Determination of the share of In replaced by Al at which ScIn3O6 (R3) attains a specified elastic constant C11

Calculations with PBEsol in the unnamed plane-wave code are used to establish the share of In replaced by Al that gives ScIn3O6 (R3) an elastic constant C11 of 290.8 GPa, to within 6.0 GPa. The available settings are restricted to 0, 33.3, 66.7 and 100 %.

The first run, at 33.3 %, gives 321.2 GPa. The value is above the target, and the direction of change is not yet known, so 100 % is tried next. It gives 410.1 GPa. From a straight line through the two latest points, the target is expected at about 10 %. A run at 0 %, the nearest possible setting, gives 288.0 GPa. With this result inside the tolerance, the search is complete after three runs.